# Finding a crystal with a given work function among films with (0001) faces that contain rhodium

Here it is shown how one of 8 films with (0001) faces that contain rhodium can be found with a work function within 0.030 eV of 5.358 eV. Each calculation is made with PBEsol in GPAW 26.7.0 and covers a single candidate. The mean nearest-neighbour distance of each candidate is known from earlier calculations and is listed in the following table.

| candidate | crystal structure | film | mean nearest-neighbour distance (Å) |
|---|---|---|---|
| Rh2O3(0001) | R-3c | 4.6 Å | 1.9219 |
| Rh(0001) | hcp | 15.2 Å | 2.6548 |
| Cu6RhSn(0001) | – | 8 Å, Rh at the surface | 2.5692 |
| RhIr(0001) | – | 9 Å, Ir at the surface | 2.6532 |
| PdRh(0001) | – | 9 Å, Pd at the surface | 2.6620 |
| Rh3W(0001) | P6_3/mmc | 6.5 Å | 2.6156 |
| Rh3Si2(0001) | P-3m1 | 5.0 Å | 2.3877 |
| FeRh(0001) | – | 9 Å, Fe at the surface | 2.5453 |

The choice of candidates can be guided by earlier results for films with (0001) faces that contain rhodium. In those, the work function was mostly larger when the mean nearest-neighbour distance was larger.

The first candidate is RhIr(0001), for which a work function of 5.671 eV is obtained. The result lies above the target. For this reason Rh3Si2(0001) is taken next, as its mean nearest-neighbour distance is smaller (2.3877 Å). A value of 4.572 eV is obtained. By a linear estimate through the last two points, a mean nearest-neighbour distance of about 2.5776 Å would be needed. Of the candidates not yet calculated, Cu6RhSn(0001) comes nearest, at 2.5692 Å, and its result is 4.926 eV. A larger mean nearest-neighbour distance should bring the value up, so Rh3W(0001) is chosen, with 2.6156 Å. Its result is 5.331 eV. With this crystal the target is reached, so no further candidates need to be calculated.